**How to screen crystals of space group Pmm2 for a target maximum zone-centre phonon frequency without LO shift**

This search goes through 11 crystals of space group Pmm2 to find one with a maximum zone-centre phonon frequency without LO shift of 220 cm⁻¹, within 20 cm⁻¹. The maximum zone-centre phonon frequency without LO shift is calculated with PET-OMAD-S in UPET, one candidate at a time. The mean atomic mass of each candidate is already known, as listed in the table below.

| candidate | mean atomic mass (u) |
|---|---|
| SrCaAsI | 82.4 |
| TiCu6Mo | 65.6 |
| Ti2TaMoSi4 | 60.6 |
| AlGa3Sb2N2 | 63.5 |
| GeSn6C5 | 70.4 |
| Ga3AlAs4 | 67.0 |
| Ge2SnPb | 117.8 |
| Pb4Te2SeS | 149.4 |
| Ag6SiSb | 99.6 |
| Mg2Hg2Te2SeS | 102.0 |
| GaInSbP | 84.3 |

What do earlier results for crystals of space group Pmm2 tell us? Mostly, a higher mean atomic mass goes together with a lower maximum zone-centre phonon frequency without LO shift, and we will let this guide the choice. We begin with Ga3AlAs4. Its calculated maximum zone-centre phonon frequency without LO shift is 354 cm⁻¹. The value lies above the target. A crystal with a higher mean atomic mass is therefore next: GaInSbP, whose mean atomic mass is 84.3 u. It gives 297 cm⁻¹. Using a straight line through the two latest results, the estimate is a mean atomic mass of about 107.7 u. Of the candidates left, Mg2Hg2Te2SeS (102.0 u) is closest, and its result is 338 cm⁻¹. This time the rule of thumb did not hold: Mg2Hg2Te2SeS took us further from the target. Clearly the mean atomic mass is not the only factor, so we go on. Because the result is too high, we choose Ge2SnPb, whose mean atomic mass of 117.8 u is higher. Its result is 225 cm⁻¹. This crystal matches the target, which ends the search after four runs.